At which thickness of a hydrogen-capped film with (110) faces does the electron affinity of SiC (zinc blende) reach 3.16 eV, within 0.04 eV? This was determined with PBEsol calculations in VASP. Only the settings 4.6, 7.7, 10.8 and 13.9 Å were accessible in the calculations.

The search begins at 13.9 Å, where the result is 3.52 eV. The first run was made at one end of the available range, and its result was too high. Only settings on one side of it therefore remain, and the next run uses 10.8 Å, which gives 3.40 eV.

A further step in the same direction, to 7.7 Å, gives 3.18 eV. The result meets the target of 3.16 eV within the tolerance, which ends the search.